### Search among crystals of two elements for a target mean nearest-neighbour distance

Candidates: 12 crystals of two elements. Target: a mean nearest-neighbour distance of 2.557 Å, within 0.040 Å. Method PET-MAD-S 1.6, code UPET 0.3.1, one candidate per run.

For all candidates, the mean atomic mass is known beforehand:

```
candidate  structure  mean atomic mass (u)
CaC2            C2/c                    21
SiO2        fluorite                    20
SiGe          P6_3mc                    50
AlAu          P4/nmm                   112
BiCl3         P6_3/m                    79
V3Bi2           R-3m                   114
GaSn           I-4m2                    94
LaHg2         P6/mmm                   180
RhRu            C2/m                   102
SnSe       CsCl type                    99
Cu2Te          F-43m                    85
Na2Se3        Cmc2_1                    57
```

In earlier results for crystals of two elements, the mean nearest-neighbour distance is mostly larger when the mean atomic mass is higher. This is used to choose the next candidate.

The first candidate is CaC2, with a calculated mean nearest-neighbour distance of 1.693 Å.

This is too low, so the next candidate has a higher mean atomic mass: AlAu, with 112 u. It gives 2.580 Å.

This meets the target: AlAu, with 2.580 Å.